## Determination of the strain along [110] under uniaxial stress required for a target uniaxial stress in LiAl (Fd-3m)

Calculations at the PBEsol level with the unnamed plane-wave code were used to find the strain along [110] under uniaxial stress for which the uniaxial stress of LiAl (Fd-3m) equals 0.663 GPa to within 0.200 GPa. Only the settings -2, -1, +1 and +2 % could be sampled in the calculations.

The first calculation, performed at -1 %, yielded -0.805 GPa. The value obtained so far was too low. Since more stretching needs more tensile stress, the search moved to +1 %, which gave 0.713 GPa. The deviation from the target of 0.663 GPa is smaller than the tolerance, and the search was stopped at this point.